Pressure as a control parameter for the change in volume per atom of Si3Ge4Sn (Amm2)

The pressure at which the change in volume per atom of Si3Ge4Sn (Amm2) reaches -2.9 %, within 0.2 %, was determined from PBE calculations performed with GPAW. The search is limited to the values 1, 2, 3 and 4 GPa, at which calculations can be performed.

The search was started at 4 GPa, where -5.4 % was found. The first run was performed at an end of the range of settings and fell short of the target. The remaining candidates therefore lay on one side only, and the calculation was repeated with 2 GPa, giving -2.9 %. This is within the tolerance, and the search was therefore ended.